**Matching a required change in volume per atom within a set of zinc-doped crystals that contain sulfur**

Which of 16 zinc-doped crystals that contain sulfur reaches a change in volume per atom of −2.33 %, within 0.10 %, is settled by calculation. With r2SCAN in the unnamed code, the candidates are treated one at a time. For each candidate, the distance to the site's neighbours is already known from previous calculations, and the table below gathers them.

```
candidate,crystal structure,defect,mean distance to neighbours (Å)
Cu2GeS3,Imm2,"Zn-doped, cell of 30 atoms",2.3418
Cd3Hg2SeS4,I-4m2,"Zn-doped, cell of 30 atoms",2.3585
CuAgHgSnS4,I-4,"Zn-doped, cell of 64 atoms",2.3459
AlAg2BS4,I-4,"Zn-doped, cell of 40 atoms",2.2919
BaBBiS4,P-1,"Zn-doped, cell of 42 atoms",2.1980
Mg3TeS2,P3m1,"Zn-doped, cell of 24 atoms",2.5399
CdCu2SiS4,Pmn2_1,"Zn-doped, cell of 32 atoms",2.3754
CdAg2SnSeS3,Cm,"Zn-doped, cell of 32 atoms",2.3935
InAgS2,Fdd2,"Zn-doped, −1% biaxial strain in the (110) plane, cell of 32 atoms",2.3669
TlS,I4/mcm,"Zn-doped, cell of 32 atoms",3.2919
AlAgS2,P3m1,"Zn-doped, cell of 36 atoms",2.4304
Mg2AlAgS4,I-42m,"Zn-doped, cell of 40 atoms",2.3563
In5AgSe4S4,P-42m,"Zn-doped, cell of 28 atoms",2.4163
CdHgS2,Pna2_1,"Zn-doped, cell of 32 atoms",2.3604
MgHgS2,Cm,"Zn-doped, cell of 32 atoms",2.3519
MgIn4HgS8,F-43m,"Zn-doped, cell of 56 atoms",2.3823
```

Among zinc-doped crystals that contain sulfur, a larger distance to the site's neighbours has mostly gone together with a smaller change in volume per atom in earlier results, and the search makes use of this.

1. Starting with Zn-doped Mg2AlAgS4, we find a change in volume per atom of −0.75 %.
2. To bring the value down, we move to a larger distance to the site's neighbours and take Zn-doped Mg3TeS2, at 2.5399 Å. The calculation gives −1.23 %.
3. The result lies above the target. We therefore turn to a crystal with a larger distance to the site's neighbours, namely Zn-doped TlS (3.2919 Å), and obtain −2.30 %.

This crystal is therefore the one we were looking for.